Which of these 15 crystals that contain thallium has a volume per atom of 11.90 Å³, within 0.20 Å³? We calculate the volume per atom one candidate at a time with PBE+U in VASP 6.6.1.

Here is the mean atomic mass of each candidate, which we already know:

```json
[
  {"candidate": "CrTlAg2F6", "structure": "P4/mnc", "mean atomic mass (u)": 58.61},
  {"candidate": "KMnTlO2", "structure": "Ama2", "mean atomic mass (u)": 66.08},
  {"candidate": "MnTlW2O8", "structure": "P2/c", "mean atomic mass (u)": 62.92},
  {"candidate": "Tl3NiF6", "structure": "Fm-3m", "mean atomic mass (u)": 78.58},
  {"candidate": "CrTlO2F2", "structure": "P2_1/m", "mean atomic mass (u)": 54.40},
  {"candidate": "Ca2Tl2FeO6", "structure": "Cmce", "mean atomic mass (u)": 58.25},
  {"candidate": "EuHfTlF7", "structure": "Cmcm", "mean atomic mass (u)": 66.78},
  {"candidate": "TlNi2PbF9", "structure": "C2/c", "mean atomic mass (u)": 53.84},
  {"candidate": "Tl2CoGe2O6", "structure": "C222_1", "mean atomic mass (u)": 64.45},
  {"candidate": "VTlO2F2", "structure": "P2_1", "mean atomic mass (u)": 54.22},
  {"candidate": "Cr4Tl2O9", "structure": "P-3c1", "mean atomic mass (u)": 50.72},
  {"candidate": "Tl2CoAuF6", "structure": "P-1", "mean atomic mass (u)": 77.87},
  {"candidate": "AlTl2CoF7", "structure": "Imma", "mean atomic mass (u)": 57.06},
  {"candidate": "MnTlSnF7", "structure": "Cmcm", "mean atomic mass (u)": 51.10},
  {"candidate": "KTl2NiF6", "structure": "C2/m", "mean atomic mass (u)": 62.05}
]
```

Earlier results for crystals that contain thallium show that those with a higher mean atomic mass mostly have a larger volume per atom. We use this to guide the choice. Starting with VTlO2F2, we get a volume per atom of 17.04 Å³. The value is too high, so we went for Cr4Tl2O9, which has a lower mean atomic mass of 50.72 u. It gives 11.77 Å³. This is the one we were looking for, found after two runs.